Search among 14 films that contain tin for a surface energy of 0.78 J/m² (tolerance 0.03 J/m²). Each candidate run separately, MACE-MPA-0 in MACE 0.3.16.

Mean nearest-neighbour distance for each candidate, from earlier calculations:

| candidate | crystal structure | film | mean nearest-neighbour distance (Å) |
|---|---|---|---|
| LaAu2Sn(110) | Heusler | 10.3 Å | 3.0311 |
| GeSnN2(010) | Ima2 | 11.5 Å | 1.9457 |
| MoSiSn(0001) | P3_212 | 9.3 Å | 2.6223 |
| Ni6Cu2AuSn3(10-10) | P-3m1 | 3.6 Å | 2.4531 |
| SnPb4S5(010) | Immm | 11.6 Å | 2.6901 |
| PtSn2(111) | fluorite | 14.9 Å | 2.8118 |
| NiIrSn4(101) | P4/mmm | 10.9 Å | 2.7043 |
| CuAuSn8(010) | C222 | 11.6 Å | 2.7907 |
| CdSnO3(11-20) | R3c | 5.5 Å | 2.0787 |
| CuAuSn2(010) | Imm2 | 16.0 Å | 2.6775 |
| SnSiO4(100) | I-4 | 10.5 Å | 1.7050 |
| MoSn2(0001) | P6_222 | 12.3 Å | 2.8214 |
| HfZn2SnO6(010) | P2_1/c | 8.0 Å | 1.9809 |
| GeSnTe2(110) | P4/mmm | 9.1 Å | 3.0129 |

For films that contain tin, earlier results give a trend: where the mean nearest-neighbour distance is larger, the surface energy is mostly lower. The choice of candidates follows this.

First candidate: HfZn2SnO6(010). Surface energy: 1.04 J/m². Above target. The next candidate, Ni6Cu2AuSn3(10-10), has a larger mean nearest-neighbour distance of 2.4531 Å and returns 1.26 J/m². Against the heuristic: Ni6Cu2AuSn3(10-10) is further from the target. Mean nearest-neighbour distance is not all that counts. Continuing. Since the value is too high, we look for a larger mean nearest-neighbour distance. LaAu2Sn(110) has 3.0311 Å, and its result is 0.69 J/m². A line through the last two points gives mean nearest-neighbour distance near 2.9398 Å. GeSnTe2(110), at 3.0129 Å, is nearest. Result 0.21 J/m². GeSnTe2(110) moved the result away from the target, against the rule of thumb. Mean nearest-neighbour distance does not decide alone. Search continues. To bring the result up, MoSiSn(0001) is calculated next, with a smaller mean nearest-neighbour distance of 2.6223 Å. It gives 0.82 J/m². Linear estimate: mean nearest-neighbour distance about 2.6479 Å. Closest remaining candidate CuAuSn2(010) (2.6775 Å): 0.76 J/m². That meets the target of 0.78 J/m², so this crystal is the one looked for. Stopped after six runs.